**Finding a crystal with a given density among crystals that contain strontium**

There are 15 crystals that contain strontium to choose from. The aim is a density of 7.15 g/cm³, within 0.09 g/cm³. Candidates are calculated one after the other with SevenNet-0 in SevenNet 0.13.0.

For every candidate, the mean atomic mass is already known. The table lists it.

```
candidate,structure,mean atomic mass (u)
Sr2NbPbO6,P4/mmm,57.13
SrLiLaHf3O9,P3m1,60.86
Sr2ZnCu2S2O2,I4/mmm,51.54
SrPd2Ge2,I4/mmm,89.14
KSrHfBiO6,F-43m,61.02
RbSrAu10,P6/mmm,178.57
Sr3EuSi8,R32,53.29
Sr3HfRuO7,I4mm,54.53
SrLiLaNb3O9,P3m1,43.75
SrCd2As2,P-3m1,92.46
SrZrO3,I4/mcm,45.37
SrCaCo2O4,I4/mmm,38.70
SrSnO3,R-3c,50.87
SrEuSe2,P4/mmm,99.38
Sr2TaAlO6,Fm-3m,47.92
```

The choice is guided by a trend. For crystals that contain strontium, those with a higher mean atomic mass mostly show a higher density.

We begin with Sr2TaAlO6. The result is 6.55 g/cm³. Too low. We move to a higher mean atomic mass and select SrLiLaHf3O9, with 60.86 u. There the value is 7.17 g/cm³. The result matches the target of 7.15 g/cm³. This crystal is the one sought.